To find which of 10 crystals that contain arsenic has a Young's modulus of 26 GPa within 3 GPa, candidates are calculated singly with PET-OMat-S in UPET.

The following values of mean nearest-neighbour distance come from earlier calculations on the candidates.

```
candidate   structure  mean nearest-neighbour distance (Å)
K2NaAlAs2        Ibam                               2.8945
In8As5P3         Amm2                               2.6208
CuAgAs2S2      Pmn2_1                               2.3246
Ga2BSb2As        Imm2                               2.3598
Ga4SbAs2P         R3m                               2.4777
TiAlPdAs       Pmn2_1                               2.5455
Ga4BiSbAs2       Pmm2                               2.5824
Sn3As4         P6_3/m                               2.6787
Al4In4AsN7       P3m1                               2.0105
Mg2AsI            R3m                               2.6332
```

Earlier results for crystals that contain arsenic show that those with a larger mean nearest-neighbour distance mostly have a lower Young's modulus. This trend guided the choice of candidates.

Ga2BSb2As comes first and gives a Young's modulus of 87 GPa. This is too high, so a crystal with a larger mean nearest-neighbour distance is next: Sn3As4, at 2.6787 Å. It gives 24 GPa. This crystal satisfies the target, and no further candidates are needed.